The aim was to find the pressure at which the band gap of Rb2SnCl6 (Fm-3m) reached 2.12 eV, within 0.01 eV. This was determined by calculations with LDA in ABINIT 10.8.3. Before these calculations, all structures had been relaxed using r2SCAN. The runs were restricted to the following settings: 0, 0.5, 1, 1.5 and 2 GPa.

Starting at 0 GPa, the calculation returned 2.29 eV. The value from the first run was too high, and that run had already used a setting at the limit of the range. This left settings on one side only. The run with 0.5 GPa gave 2.23 eV. A straight line through the last two runs reached the target at about 1.42 GPa. The nearest available setting, 1.5 GPa, gave 2.16 eV. The straight line through the two most recent results crossed the target near 2.07 GPa. At 2 GPa, the nearest available setting, the result was 2.12 eV. The result lay within the tolerance around the target of 2.12 eV, so no further run was made.